## Finding a wanted volume per atom among crystals of space group P3m1 that contain sulfur

The aim is to find, among 14 crystals of space group P3m1 that contain sulfur, one with a volume per atom of 34.3 Å³ ± 0.4 Å³. Candidates are calculated one by one with LDA in CP2K 2026.2.

The candidates and their known mean atomic mass are listed here.

```
candidate    mean atomic mass (u)
In4TeSe2S                   97.11
Zn8SeS7                     51.65
Al8Te2Se3S3                 50.26
Zn3HgSe2S2                  77.35
Mo2TeSe2S                   84.92
ZrSnSe2S2                   72.00
ZrSnTe2S2                   88.21
Bi4SeS                     157.83
GeSeS                       61.22
Pb4TeSeS2                  137.44
Mo2Sn2SeS7                  61.06
Zn3PbS4                     66.45
TiMoSeS3                    53.16
In8Se7S                     93.96
```

Earlier results for crystals of space group P3m1 that contain sulfur show that those with a higher mean atomic mass mostly have a larger volume per atom. This guides the choice.

The first candidate is In4TeSe2S. Its volume per atom comes out at 28.8 Å³. Too low. Next is Pb4TeSeS2, whose mean atomic mass is higher at 137.44 u. The result is 34.1 Å³. This meets the target of 34.3 Å³. The search ends here.